We have 12 crystals of four elements to choose from. We want one with a Debye temperature of 403 K, give or take 10 K. Each candidate is calculated in turn with MACE-MPA-0 in MACE 0.3.16.

The table below gives the known mean atomic mass of each candidate.

```
candidate,mean atomic mass (u)
LiYSO (P3m1),36.0
GaInSbP (Pmm2),84.3
NiPdIr2Si4 (Pm),82.7
Sr2NbSnO6 (P4/mmm),48.3
Ga2Ag2TeSe3 (Fmm2),90.0
YGaIn2N4 (Pm),55.5
Al2Ga6SbAs7 (P3m1),69.9
LiAgB2O4 (I-4),25.1
MnFeBi2O6 (R-3),62.5
LiLa2ZnTl2 (P-6m2),126.5
ZrSnPb2O6 (P4/mmm),72.0
TiAlCoPt (Pmmm),82.2
```

Earlier results for crystals of four elements show that those with a higher mean atomic mass mostly have a lower Debye temperature. We use this to guide the choice.

First up is LiLa2ZnTl2, with a Debye temperature of 190 K. We are below the target. So we look for a lower mean atomic mass. NiPdIr2Si4, at 82.7 u, gives 384 K. The linear estimate from the last two results is a mean atomic mass of about 78.4 u. TiAlCoPt, at 82.2 u, is the nearest one left. Its result is 352 K. The result for TiAlCoPt moved away from the target. That goes against the rule of thumb. So the mean atomic mass is not all that counts. The search goes on. We are below the target. So we look for a lower mean atomic mass. ZrSnPb2O6, at 72.0 u, gives 409 K. This is the crystal we were looking for.